Among 14 crystals of space group P6/mmm, we look for one with a Fermi velocity within 0.200 ×10⁵ m/s of 4.372 ×10⁵ m/s. Calculations with rev-vdW-DF2 in CP2K are run for one candidate at a time. For each candidate the volume per atom is already known from earlier calculations:

```
candidate,volume per atom (Å³)
Ti,16.79
TaB2,9.11
MoB2,8.83
MgB2,9.70
LaGa2,23.89
LuB2,11.00
BaGa2,29.02
ScB2,9.94
Nb,18.41
LaAg2,24.67
NbB2,9.24
YB2,12.06
Zr,23.01
Ta,18.34
```

Among crystals of space group P6/mmm, a larger volume per atom mostly goes with a lower Fermi velocity, according to earlier results. We use this to choose the next candidate.

For the first candidate, LuB2, the calculation gives 6.820 ×10⁵ m/s.

Too high. A larger volume per atom should help, so the next candidate is Nb, with a volume per atom of 18.41 Å³. It gives 4.511 ×10⁵ m/s.

This crystal meets the target of 4.372 ×10⁵ m/s within the tolerance, so it is the one we wanted.